# Identification of a crystal with a given change in volume per atom among gallium-doped crystals that contain nitrogen

One of 14 gallium-doped crystals that contain nitrogen is to be identified whose change in volume per atom comes to 1.870 %, within 0.200 %. The candidates are calculated in turn with PBEsol in VASP.

The distance to the site's neighbours of each candidate is known from earlier calculations and is listed in the following table.

| candidate | crystal structure | defect | mean distance to neighbours (Å) |
|---|---|---|---|
| Si3Ge3N8 | Imm2 | Ga-doped, cell of 28 atoms | 2.0283 |
| YScInN3 | P3m1 | Ga-doped, cell of 24 atoms | 2.2587 |
| BN | zinc blende | Ga-doped, cell of 54 atoms | 1.7842 |
| Mg3MoN4 | Pmn2_1 | Ga-doped, cell of 32 atoms | 1.9885 |
| Sc3Ta3Al2N2 | Amm2 | Ga-doped, cell of 30 atoms | 2.9415 |
| Al2AsN | Cm | Ga-doped, cell of 32 atoms | 1.9905 |
| ScAlN2 | P-3m1 | Ga-doped, cell of 48 atoms | 2.1252 |
| Si2GeSn3N8 | Pm | Ga-doped, cell of 28 atoms | 1.9091 |
| B2PN | R3m | Ga-doped, cell of 52 atoms | 1.8568 |
| Si4GeSnN8 | P1 | Ga-doped, cell of 28 atoms | 1.9703 |
| Ge3Sn3N8 | Imm2 | Ga-doped, cell of 28 atoms | 2.0168 |
| Zr3Ge3N8 | C2 | Ga-doped, cell of 28 atoms | 2.0099 |
| Ti3Si3N8 | P-6 | Ga-doped, cell of 28 atoms | 1.9043 |
| SiGeN2O | Cm | Ga-doped, cell of 30 atoms | 1.8698 |

In earlier results for gallium-doped crystals that contain nitrogen, the distance to the site's neighbours and the change in volume per atom mostly move in opposite directions, a larger distance to the site's neighbours corresponding to a smaller change in volume per atom. This trend directs the search.

The first candidate is Ga-doped Mg3MoN4, whose change in volume per atom comes out as −0.308 %. The result falls short of the target. The next candidate is therefore Ga-doped BN, whose distance to the site's neighbours is smaller at 1.7842 Å. Its result is 3.116 %. By a linear estimate, the target corresponds to a distance to the site's neighbours of about 1.8585 Å. The candidate nearest to this, Ga-doped B2PN at 1.8568 Å, yields 2.742 %. Too high a result calls for a larger distance to the site's neighbours. The candidate Ga-doped Si4GeSnN8, at 1.9703 Å, gives 1.792 %. Since this crystal matches the target of 1.870 %, the search concludes with it.